# How the thickness of a film with (110) faces can be chosen to give HgS (zinc blende) a set electron affinity

For HgS (zinc blende), we look for the thickness of a film with (110) faces that brings the electron affinity to 4.8 eV, allowing a deviation of 0.1 eV, and we do so by running HSE06 calculations in VASP. The geometries entering these calculations come from a prior relaxation with r2SCAN. We should keep in mind that runs are possible only at 4.2, 10.4, 16.6 and 22.9 Å.

Starting at 4.2 Å, we obtain 4.0 eV. A value that is too low at an end of the range tells us which way to go, since settings exist on one side only. The next step is 16.6 Å, and this run gives 5.0 eV. Since the target falls between the values found at 4.2 Å and 16.6 Å, the next run is at 10.4 Å, in between, and it yields 4.8 eV. Since this is within the tolerance of the target, the search ends at this point.